**Density of PtIrGe2 (Pmc2_1) as a function of biaxial strain in the (001) plane**

This run series determines the biaxial strain in the (001) plane at which the density of PtIrGe2 (Pmc2_1) reaches 14.178 g/cm³, within 0.030 g/cm³. Each run is a PBEsol calculation in VASP. The available settings are limited to -1.6, -0.8, 0, +0.8 and +1.6 %.

The first run is at 0 %. It gives 14.039 g/cm³. The current value is too low. It is known that stretching a crystal usually lowers its density. The search therefore moves to −1.6 %, which gives 14.305 g/cm³. A linear estimate from the last two runs puts the target near −0.84 %. The closest setting that can be used is −0.8 %. It gives 14.175 g/cm³. The run at −0.8 % gives 14.175 g/cm³. This meets the target of 14.178 g/cm³. The search took three runs.